Task: among 11 crystals of space group Cm that contain selenium, find one with a band gap of 0.30 eV to within 0.05 eV. Candidates are calculated one after another with SCAN in VASP. The structures used here were relaxed with r2SCAN first. The candidates with their known mean atomic mass:

| candidate | mean atomic mass (u) |
|---|---|
| Zn2SnTe2Se | 97 |
| CdHg3Te3Se | 147 |
| Cd3SeS2 | 80 |
| Sn2Pb3Se4S | 121 |
| Zn5HgSe2S4 | 68 |
| Mg7Te5SeS | 66 |
| Ge3Sb2Te3Se2S | 94 |
| Hg7Te5SeS | 154 |
| Cd7Te5SeS | 110 |
| Zn7Te5SeS | 86 |
| Sn2Sb2Se5 | 97 |

The choice is guided by earlier results for crystals of space group Cm that contain selenium, where a higher mean atomic mass mostly came with a smaller band gap.

First candidate: Cd3SeS2, with a band gap of 1.24 eV.

The last result is above the target, so the search moves to a higher mean atomic mass. Cd7Te5SeS, with 110 u, gives 0.75 eV.

Linear estimate: a mean atomic mass of about 138 u. The nearest remaining candidate is CdHg3Te3Se at 147 u, which gives 0.00 eV.

That falls short. Trying a lower mean atomic mass with Sn2Pb3Se4S (121 u) gives 0.27 eV.

This one fits 0.30 eV within the tolerance, so the search ends here after four runs.